The aim is to find which of 12 crystals of space group C2/m has a longitudinal speed of sound of 3.892 km/s, within 0.100 km/s. The longitudinal speed of sound is calculated with MACE-MPA-0 in MACE, one candidate at a time.

Values of the volume per atom for the candidates are known from earlier calculations and are collected below.

\begin{tabular}{lr}
\hline
candidate & volume per atom (Å³) \\
\hline
TaNb3N4 & 11.165 \\
Pb6Se5S & 29.733 \\
Co8BC3 & 9.210 \\
In4GeO8 & 14.141 \\
Li5TaSe5 & 21.337 \\
TiRu3O8 & 10.919 \\
TaNbP2 & 16.282 \\
ThZr2O6 & 15.201 \\
Fe3Ni2AgPt6 & 14.305 \\
Co3Cu & 11.201 \\
ZnGeO3 & 11.027 \\
Hf4CoCu & 18.279 \\
\hline
\end{tabular}

For crystals of space group C2/m, earlier results show a general trend: where the volume per atom is larger, the longitudinal speed of sound is mostly lower. This trend guides the choice.

The calculation for TiRu3O8, the first candidate, gives 7.037 km/s. Because the last result is too high, the search moves to a crystal with a larger volume per atom, namely Pb6Se5S (29.733 Å³). The result is 3.079 km/s. The value falls short of the target. The next choice is Li5TaSe5, which has a smaller volume per atom of 21.337 Å³, and the calculation gives 3.547 km/s. From the last two results, a linear estimate puts the target at a volume per atom of about 15.148 Å³. The best match among the remaining candidates is ThZr2O6, with 15.201 Å³. It gives 5.766 km/s. Drawing a straight line through the two most recent results points to a volume per atom near 20.383 Å³. Among the crystals left, Hf4CoCu, at 18.279 Å³, is nearest, and its result is 3.858 km/s. This crystal meets the target of 3.892 km/s within the tolerance, and the search ends after five runs.